This search looks among 12 crystals that contain phosphorus for one whose minimum direct gap is 2.67 eV within 0.07 eV, calculating candidates one by one with PBEsol+D3 in GPAW. The candidates and their known mean atomic mass are listed below.

| candidate | structure | mean atomic mass (u) |
|---|---|---|
| AlIn2AsP2 | Imm2 | 65.58 |
| GaInP2 | P-4m2 | 61.62 |
| AlP | zinc blende | 28.98 |
| Na3PS4 | I-43m | 28.52 |
| Ga2PBr | R3m | 62.58 |
| GaIn2P3 | Imm2 | 65.38 |
| Al2GaPN2 | P2_1 | 30.45 |
| Ga4SbP3 | P-43m | 61.70 |
| GaAlP2 | Pmn2_1 | 39.66 |
| Al2AsP | P3m1 | 39.96 |
| GaAlP2 | P-4m2 | 39.66 |
| Al2GaAs2P | P3m1 | 50.75 |

For crystals that contain phosphorus, earlier results indicate that the minimum direct gap is mostly smaller where the mean atomic mass is higher, and the search made use of this. We begin with GaIn2P3, which gives 0.90 eV. This is too low, so a crystal with a lower mean atomic mass comes next: Al2GaPN2, whose mean atomic mass is 30.45 u. It gives 2.65 eV. The search thus ends with this crystal as the one that was sought.